The target was an elastic constant C44 of 13.62 GPa for Cs2O (R-3m), within 0.80 GPa, reached by varying the pressure. The calculations used PBEsol in VASP. Runs were possible only at 0, 1.5, 3 and 4.5 GPa.

A first calculation at 4.5 GPa returned 15.35 GPa. Since the opening run sat at the edge of the available settings and came out too high, only one direction was left to search. 3 GPa followed and returned 11.42 GPa. The search ended without a match. Neighbouring settings 3 GPa and 4.5 GPa bracketed 13.62 GPa, yet both missed the tolerance. 4.5 GPa came nearest with 15.35 GPa, and a straight line between the two results crossed the target near 3.8 GPa.